This search looks for the biaxial strain in the (001) plane that brings the band gap of HfO2 (P2_1/c) to 4.486 eV, within 0.007 eV, using r2SCAN+rVV10 in VASP. Geometries come from an earlier relaxation with r2SCAN. Possible settings: -1.2, 0, +1.2 and +2.4 % only.

First run at +1.2 % gives 4.530 eV. Too high, with no direction known from one run. Second run at -1.2 %: 4.629 eV. A straight line through the last two runs reaches the target at about +2.3 %. The nearest available setting is +2.4 %, which gives 4.488 eV. Target reached within the tolerance after three runs, so no further runs are needed.